### Finding the share of N replaced by Se at which YScAlN3 (P3m1) reaches a given lattice parameter a

In this exercise we look for the share of N replaced by Se at which YScAlN3 (P3m1) has a lattice parameter a of 3.18 Å, within 0.01 Å. The calculations are done with PET-OMAD-S in UPET 0.3.1. The setting cannot be varied freely here, because results can be obtained at 0, 3.7, 8.33 and 16.67 % and at no other values.

We begin at 3.7 % and obtain 3.20 Å.

This is too high, and a single run does not tell us which way to go, so we make a second run at 0 %. It gives 3.18 Å.

The result is within the tolerance of the target, so we stop here, having made two runs.